Tuning the mean nearest-neighbour distance of Y2ScAlN4 (R-3m) by biaxial strain in the (10-10) plane

At which biaxial strain in the (10-10) plane does the mean nearest-neighbour distance of Y2ScAlN4 (R-3m) reach 2.2472 Å, within 0.0020 Å? This is determined by calculations with PET-OMat-S in UPET. Only the settings 0, +0.5, +1 and +1.5 % are available for calculation.

A first run at +0.5 % gives 2.2673 Å. This is too high. The direction is not known from one run, so a second run is made at +1 %. It gives 2.2574 Å. By a straight line through the two latest results, the target lies at about +1.52 %. The run at +1.5 %, nearest to it, gives 2.2474 Å. The result lies within the tolerance of the target, so the search was ended after three runs.